Calculations with PET-MAD-S 1.6 in UPET are used to find the share of Ga replaced by Al at which the density of Ga2InAs3 (I-4m2) equals 4.53 g/cm³ to within 0.05 g/cm³. The available settings are limited to 0, 25, 50, 75 and 100 %, and no runs are possible in between.

Run 1 at 25 %: 5.14 g/cm³. The result lies above the target. A second run at 0 % is made to find the direction and yields 5.38 g/cm³. By a linear estimate the target lies at about 89 %. The nearest setting, 100 %, is run next and gives 4.42 g/cm³. Since the target falls between the values at 25 % and 100 %, 75 % is run next. Result: 4.66 g/cm³. The target of 4.53 g/cm³ lies between the results for 75 % and 100 %, which are neighbouring settings, but neither result falls within tolerance. The closest is 100 %, at 4.42 g/cm³. Linear interpolation between the two reaches the target at about 89 %. The search ends without a matching setting.